The task is to determine the biaxial strain in the (111) plane that brings the volume per atom of ZnO (zinc blende) to 11.640 Å³, allowing a deviation of 0.020 Å³. Each run is a PBEsol calculation in Quantum ESPRESSO. Consider only -3, -2, -1 and 0 %, since runs at any other setting are not possible here.

We begin at 0 % and obtain 11.780 Å³. The value so far is too high. Since stretching a crystal usually gives it more volume, the next setting is -1 %. It gives 11.652 Å³. The result is within the tolerance of the target value, so no further run is needed. The search took two runs.